Among 10 sheets that contain molybdenum, the task is to find one with an electron affinity of 3.9 eV, within 0.1 eV. Candidates were run with PBE+D3(BJ) in the unnamed plane-wave code, one by one. The mean nearest-neighbour distance of each candidate is known from earlier calculations and listed below.

| candidate | form | mean nearest-neighbour distance (Å) |
|---|---|---|
| WMoSe4 | single layer | 2.5322 |
| WMo2S6 | single layer | 2.4047 |
| WMoSe2S2 | 3 layers | 2.4454 |
| CdMoTeO6 | 2 layers | 1.8744 |
| MoTeSe | 4 layers | 2.5970 |
| MoSe2 | 2 layers | 2.5278 |
| WMoO4 | 2 layers | 2.0304 |
| MoS2 | 3 layers | 2.4006 |
| MoSeS | single layer | 2.4421 |
| WMoTe4 | single layer | 2.7402 |

Among sheets that contain molybdenum, a larger mean nearest-neighbour distance has mostly gone with a smaller electron affinity in earlier results, and the search uses this.

1. The search begins with WMo2S6, which gives 4.1 eV.
2. Since the value is too high, the next candidate should have a larger mean nearest-neighbour distance. That is MoSe2, at 2.5278 Å, and it yields 3.9 eV.

That matches the target of 3.9 eV, and the search ends with this crystal.